Among 17 crystals that contain tin, one was sought with a Young's modulus of 167.3 GPa, within 5.0 GPa. The PET-MAD-S 1.6 calculations, run in UPET, took one candidate at a time. Earlier calculations had already given the formation energy of each candidate, as listed below.

| candidate | formation energy (eV/atom) |
|---|---|
| Sr2AlInSn2 (P6_3mc) | -0.57 |
| Si4GeSnC2 (Pm) | 0.35 |
| Be2SiSnSb2As2 (P1) | -0.10 |
| Si7Sn9 (Pm) | 0.18 |
| CsSnICl2 (P4/mmm) | -1.49 |
| Tl2SnAs2S6 (P-3) | -0.42 |
| Si7Ge3Sn2 (Cm) | 0.11 |
| Mg2GeSnAs2P2 (C2) | -0.38 |
| SnPb6Te7 (R-3m) | -0.49 |
| Si6GeSn3C2 (P3) | 0.23 |
| Ge3SnS4 (C2/m) | -0.23 |
| AuPt3Sn2Bi2 (P3m1) | -0.33 |
| Al2Sn (Immm) | 0.22 |
| Cu3Au5Sn8 (P2/m) | -0.08 |
| CuAuSnSb (P3m1) | -0.04 |
| Ru4SiSn3 (R3) | -0.11 |
| Si9GeSn2 (Fmm2) | 0.19 |

The choice of candidates drew on a pattern seen earlier in crystals that contain tin: where the formation energy was higher, the Young's modulus was mostly higher as well.

First came AuPt3Sn2Bi2, and its Young's modulus turned out to be 78.2 GPa. With the result too low, the next pick was Si4GeSnC2, whose formation energy was higher at 0.35 eV/atom. It gave 166.5 GPa. That was close enough to 167.3 GPa, so this crystal was the one the search had been looking for. It took two runs.